**Selecting from crystals of space group R3m a crystal with a required mean nearest-neighbour distance**

Which of 15 crystals of space group R3m has a mean nearest-neighbour distance of 2.59 Å, within 0.05 Å? To find out, the mean nearest-neighbour distance was calculated for one candidate after another with PBE+D3(BJ) in the unnamed plane-wave code. The table below gives the mean atomic mass of every candidate, which was known beforehand.

```
candidate	mean atomic mass (u)
Ta2WMoO11	54.5
Sb2TeSeS	96.4
GaInTe2	109.9
BiSbTe2S	123.6
SiPbSb2	119.7
Ga2In2TeSe3	91.7
ScBiTe2S	108.2
GePbAs2	107.4
MgSiN2	20.1
InSbTe2S	104.8
NbSbC2	59.7
MoSe2	84.6
TaAsBr	111.9
GaSbTe2Se	105.1
La4Te3S3	103.5
```

For crystals of space group R3m, earlier results suggest that a higher mean atomic mass usually goes with a larger mean nearest-neighbour distance. This trend helped to decide which candidate to try next.

1. First, MoSe2 was calculated, and the result is 2.53 Å.
2. Since the result is too low, I moved to Sb2TeSeS, whose mean atomic mass is higher at 96.4 u, and this gives 2.82 Å.
3. Based on a straight line through the last two results, the mean atomic mass needed is about 87.0 u. The closest remaining candidate is Ga2In2TeSe3 (91.7 u), giving 2.60 Å.

The result is within the tolerance of the target, which means this is the crystal being looked for. The search took three runs.